Finding the biaxial strain in the (010) plane that gives Mg4Zn3O7 (Imm2) the wanted mean nearest-neighbour distance

The question here is at which biaxial strain in the (010) plane the mean nearest-neighbour distance of Mg4Zn3O7 (Imm2) reaches 2.1126 Å, within 0.0040 Å. I answer it with calculations using PBE in VASP. The setup allows runs at 0, +1, +2 and +3 %, with no settings in between or beyond these.

At +2 % the result is 2.1052 Å. This is below the target. To see how the value responds, I run at +1 % as well and get 2.1231 Å. No setting reaches the target of 2.1126 Å within the tolerance. The neighbouring settings +1 % and +2 % give results on either side of it, but neither is close enough. The closest is +2 %, with 2.1052 Å. A straight line between the two results reaches the target at about +1.6 %.